**Search among films that contain tellurium for a target ionisation energy**

Among 15 films that contain tellurium, I searched for one with an ionisation energy within 0.040 eV of 4.168 eV, calculating the candidates one at a time with PBEsol in VASP. Earlier calculations give the mean nearest-neighbour distance of all candidates, as listed below.

```
candidate	crystal structure	film	mean nearest-neighbour distance (Å)
Pb5Te2S3(11-20)	R-3m	8.6 Å	2.797
Zn5TeSeS3(100)	Imm2	5.9 Å	2.338
LiBiTeSe(100)	Pmn2_1	6.7 Å	2.776
Cd2HgTeS2(11-20)	P3m1	8.6 Å	2.530
Cd4TeSe3(10-10)	–	15 Å, Te at the surface	2.638
Hg5Te3Se2(110)	–	12 Å, Se at the surface	2.709
ZnHg2Te2S(010)	Imm2	6.6 Å	2.575
Bi2TeSe(11-20)	R-3m	4.7 Å	2.744
GaInTe2(11-20)	R-3m	4.2 Å	2.791
Sn3Te2Se(11-20)	P-3m1	4.4 Å	2.835
Pb2TeSe(11-20)	R-3m	4.5 Å	2.875
Mg2Zn2Te3S(010)	Cm	6.4 Å	2.480
Zn3Te2Se(100)	Imm2	6.3 Å	2.469
HfPt2TeSe5(010)	Cm	3.8 Å	2.444
Bi4Te3(11-20)	R-3m	8.9 Å	2.961
```

For films that contain tellurium, earlier results indicate that a larger mean nearest-neighbour distance mostly goes with a smaller value of ionisation energy, and I chose the candidates with this in mind. My first calculation was for Bi2TeSe(11-20). The result is 4.484 eV. The result lies above the target, so the next candidate was Pb2TeSe(11-20), with a larger mean nearest-neighbour distance of 2.875 Å. Its result is 4.771 eV. Here the result for Pb2TeSe(11-20) went against the rule of thumb, away from the target. Since the mean nearest-neighbour distance does not settle it, the search continues. Since the result is too high, the next candidate has a larger mean nearest-neighbour distance. I chose Bi4Te3(11-20) (2.961 Å), which gives 4.179 eV. This crystal meets the target of 4.168 eV, and I ended the search here.